Matching a target minimum direct gap within sheets that contain tin

The aim is to find which of 15 sheets that contain tin has a minimum direct gap of 2.511 eV within 0.100 eV. Calculations with PBE+D3(BJ) in VASP 6.6.1 treat the candidates one after the other.

For each candidate, the mean nearest-neighbour distance is known from earlier calculations, as the following table shows.

| candidate | form | mean nearest-neighbour distance (Å) |
|---|---|---|
| MgSnO2 | single layer | 2.0578 |
| SnSe | single layer | 2.8645 |
| BeSnS2 | 2 layers | 2.2113 |
| ZrSnSe3S | single layer | 2.6213 |
| BaSnF4 | single layer | 2.3465 |
| PtSnSe2S2 | 3 layers | 2.4789 |
| Pt2SnSe5S | 2 layers | 2.5053 |
| CdSnS2 | 2 layers | 2.5506 |
| TiSn2S6 | 2 layers | 2.4986 |
| ZnSnBr6 | 2 layers | 2.6312 |
| ZrPtSn2Se8 | single layer | 2.6097 |
| GeSnSb4Te8 | single layer | 2.9700 |
| HfSnSe4 | 2 layers | 2.6860 |
| PtSn2Se5S | 2 layers | 2.5141 |
| SnPbO2 | 3 layers | 2.2790 |

The choice of candidates follows a trend seen in earlier results for sheets that contain tin. In these, a larger mean nearest-neighbour distance usually comes with a smaller minimum direct gap.

Our first calculation, for Pt2SnSe5S, gives 0.904 eV.

Since the result is too low, the next candidate has a smaller mean nearest-neighbour distance. BeSnS2 (2.2113 Å) gives 2.469 eV.

The crystal thus meets the target of 2.511 eV, and no further candidate is needed.